To find the biaxial strain in the (10-10) plane that brings the minimum direct gap of Al7InN8 (P3m1) to 1.176 eV, within a tolerance of 0.010 eV, a sequence of PBEsol calculations was run with VASP. Only the settings -2, -1, 0, +1 and +2 % are accessible to the calculations, which restricts the comparison to these points.

The opening run is made at 0 % and returns 1.416 eV. The result exceeds the target, but one run alone does not reveal which way to move, so a further calculation at -2 % follows and gives 1.442 eV. The last step went the wrong way, so the next run is made on the other side, at +1 %, giving 1.294 eV. The last step went in the right direction but not far enough, so the next run is made further on, at +2 %, giving 1.174 eV. This lies within the tolerance, and the search ended there. An interpolation between the runs places the exact value of 1.176 eV at about +1.98 %.